For Au5Sn (R32), the share of Au replaced by Cu is varied until the formation energy is within 0.002 eV/atom of −0.036 eV/atom. The runs use PBEsol in VASP. Only the following settings can be computed: 0, 40, 60, 80 and 100 %.

Starting at 0 %, the result is −0.064 eV/atom. Starting from an extreme setting gave a value that is too low. That leaves settings on one side only, and the next run, with 60 %, gives −0.035 eV/atom.

The value falls inside the tolerance, which ends the search. An interpolation between the runs puts the exact value of −0.036 eV/atom at about 57.9 %.